Here, 12 crystals that contain barium are candidates. One of them should have a volume per atom of 23.9 Å³, within 0.6 Å³. The candidates are calculated one by one with r2SCAN+SOC, using the unnamed plane-wave code. The mean atomic mass is already known for each candidate. It is listed below.

| candidate | mean atomic mass (u) |
|---|---|
| BaNaNb2O6 (P4/mmm) | 44 |
| Ba2ZrSnO6 (Fm-3m) | 58 |
| BaNiIr2 (R3m) | 145 |
| BaNaP (P-62m) | 64 |
| Ba2CaTeO6 (Fm-3m) | 54 |
| Ba2HfPbO6 (P4/mmm) | 76 |
| BaLiP (P-62m) | 58 |
| BaSnO3 (cubic perovskite) | 61 |
| BaPb2 (Pnma) | 184 |
| BaTiO3 (R-3) | 47 |
| BaMoO4 (I4_1/a) | 50 |
| BaSi2 (Pnma) | 64 |

Earlier results are available for crystals that contain barium. They show that those with a higher mean atomic mass mostly have a larger volume per atom, and the candidates are chosen accordingly.

The search begins with BaNaNb2O6. It gives 13.1 Å³. The value is too low. The next candidate, Ba2HfPbO6, has a higher mean atomic mass (76 u). For it, 15.1 Å³ is obtained. The result is too low. A higher mean atomic mass is therefore sought. BaNiIr2 is chosen (145 u), and it gives 22.6 Å³. Too low a value is found. Next comes BaPb2, whose mean atomic mass is higher, at 184 u. The result is 38.4 Å³. Among the untried candidates, none has a mean atomic mass between 145 u and 184 u. This interval is where the wanted crystal is expected, given the results so far and the search rule. The search is therefore ended without a hit. The closest value was 22.6 Å³, for BaNiIr2.